The question addressed here is which share of Ti replaced by Hf yields a mean nearest-neighbour distance of 1.9395 Å for Ti3VO8 (C2/m), within 0.0030 Å. It is answered by PBEsol calculations in Quantum ESPRESSO 7.5. The set of settings for which runs are possible is limited to 0, 33.3, 66.7 and 100 %.

The search is started at 0 %, which yields 1.9214 Å.

With the first run placed at the extreme setting and its value too low, all remaining candidates lay on one side. Of these, 66.7 % was calculated next and yielded 1.9503 Å.

The straight line through the two latest values crosses the target at roughly 42 %. Accordingly, 33.3 % is chosen as the nearest available setting, and 1.9391 Å is obtained.

The target value, 1.9395 Å, is thus reached within the tolerance, and the search was stopped.